# Screening crystals that contain boron for a given formation energy

One candidate at a time, PET-OMAD-S calculations in UPET give the formation energy of 10 crystals that contain boron, until one reaches -1.38 eV/atom within 0.03 eV/atom.

Known from earlier work, the volume per atom of each candidate is shown below.

| candidate | volume per atom (Å³) |
|---|---|
| Ti2B (Fd-3m) | 14.097 |
| GaInB2N4 (I-4) | 8.916 |
| LuYIr6B4 (P6/mmm) | 13.137 |
| B2SbP (P3m1) | 14.540 |
| V3B3N8 (P-6) | 9.530 |
| MgTi3B8 (P6/mmm) | 8.579 |
| Ga3InB2P6 (P3m1) | 17.798 |
| BN (zinc blende) | 5.854 |
| Al6GaBSb8 (P-42m) | 27.453 |
| Ga7BAs8 (Pm) | 21.333 |

Previous work on crystals that contain boron shows that their volumes per atom and formation energies mostly increase together, which guides the selection.

The first candidate is Ga7BAs8, with a formation energy of -0.23 eV/atom. To lower the result, we choose BN, whose volume per atom of 5.854 Å³ is smaller. The calculation gives -1.39 eV/atom. That settles the search: this crystal is the one wanted.